The aim here is to find the pressure for which Y3Si6N11 (P4bm) has a minimum direct gap of 3.614 eV, within 0.008 eV, using r2SCAN calculations in VASP 6.6.1. Runs are limited to 0, 3, 6, 9 and 12 GPa, and no intermediate settings are available.

A first calculation is made at 0 GPa and gives 3.530 eV. A value that is too low at the outermost setting leaves only one direction for the search. The next run therefore used 3 GPa, and the value obtained was 3.564 eV.

The direction was correct, but the step was not large enough, so a run at 9 GPa follows. It yields 3.638 eV. From the last two runs, a linear estimate puts the target at roughly 7.1 GPa. The run at 6 GPa, the nearest available setting, gives 3.600 eV. The settings 6 GPa and 9 GPa are neighbours, and their results bracket the target of 3.614 eV. Neither result is within the tolerance, so no setting satisfies the search. The best available is 6 GPa, which gives 3.600 eV, while a linear estimate places the target at about 7.1 GPa.